Target: a Young's modulus of 72.42 GPa, within 1.00 GPa, among 13 crystals that contain zinc. Candidates are run one by one with Stillinger-Weber in LAMMPS 22 Jul 2025.

The table lists the volume per atom of every candidate, taken from earlier calculations.

\begin{tabular}{lr}
\hline
candidate & volume per atom (Å³) \\
\hline
Zn2Cd3HgS6 (P3m1) & 23.0 \\
Zn5Te4Se (Imm2) & 27.2 \\
Zn5TeS4 (R3m) & 21.8 \\
Zn3Te2Se (Cmc2\_1) & 26.5 \\
Zn3CdTe2Se2 (Cmm2) & 26.8 \\
Zn6Te5S (P31m) & 26.8 \\
ZnCdHg2SeS3 (Pmm2) & 24.3 \\
Zn4TeSeS2 (P-42m) & 22.8 \\
Zn3Hg5Se7S (R3m) & 25.6 \\
ZnCd7Te8 (P3m1) & 33.2 \\
Zn2Hg2TeSe2S (R3m) & 25.8 \\
Zn6CdHgSe8 (Cm) & 24.0 \\
ZnCd3HgS5 (Cm) & 23.8 \\
\hline
\end{tabular}

The choice is guided by earlier results for crystals that contain zinc: where the volume per atom is larger, the Young's modulus is mostly lower.

Zn5Te4Se is run first and yields 65.09 GPa. That is too low, so a crystal with a smaller volume per atom is next: Zn3Hg5Se7S, at 25.6 Å³. It gives 60.04 GPa. Against the rule of thumb, Zn3Hg5Se7S moved the result away from the target, so volume per atom alone does not decide. The search continues. To bring the value up, Zn2Cd3HgS6 follows, whose volume per atom of 23.0 Å³ is smaller. Result: 94.75 GPa. Joining the last two results by a straight line points to a volume per atom of about 24.7 Å³. Among the rest, ZnCdHg2SeS3, at 24.3 Å³, is closest. Its result is 63.20 GPa. A linear estimate gives a volume per atom of about 23.9 Å³. The closest remaining candidate is ZnCd3HgS5, at 23.8 Å³, with 85.27 GPa. Too high. Next comes Zn6CdHgSe8, with a larger volume per atom of 24.0 Å³, giving 71.51 GPa. This is the crystal the search was for, and no further candidate is checked.